At which biaxial strain in the (111) plane does the mean nearest-neighbour distance of Ga8AsP7 (F-43m) reach 2.3968 Å, to within 0.0004 Å? Calculations with PET-OMat-S in UPET are used to find out. A run may be requested at 0, +0.75, +1.5 and +2.25 %, but not at any other setting.

We begin at 0 %, which gives 2.3896 Å. The current value is too low. It is known that stretching a crystal usually moves its atoms apart, so the appropriate next step is +0.75 %, for which the value is 2.3942 Å. A linear estimate from the last two runs puts the target at roughly +1.17 %. We therefore run at +1.5 %, the closest available setting, and obtain 2.3966 Å. The value lies inside the tolerance, so the search finishes with three runs.